Which pressure gives Y2TaN3O (Immm) a volume per atom of 12.85 Å³? We accept any result within 0.04 Å³. To find out, we run r2SCAN+D3(BJ) calculations in the unnamed plane-wave code. Only the following settings can be chosen for a run: 0, 5, 10 and 15 GPa.

At 0 GPa, the first calculation yields 13.44 Å³.

The current value is too high. Here the physics helps, since pressure lowers the volume per atom. The next setting is therefore 10 GPa. It gives 12.86 Å³. We have hit the target within the tolerance. The search is over.